# Adjusting biaxial strain in the (001) plane to obtain a given mean nearest-neighbour distance for TiH2 (fluorite)

I want to find the biaxial strain in the (001) plane at which TiH2 (fluorite) has a mean nearest-neighbour distance of 1.9192 Å, within 0.0004 Å. For this, I run PET-MAD-S 1.6 calculations in UPET 0.3.1. I can run the calculations only at the following settings: -1, 0, +1 and +2 %.

I start at 0 %. The result is 1.9163 Å.

The last run left the value too low. Given that stretching a crystal usually moves its atoms apart, the next setting should be +1 %. With it I get 1.9190 Å. That meets the target of 1.9192 Å within the tolerance, and the search ends after two runs.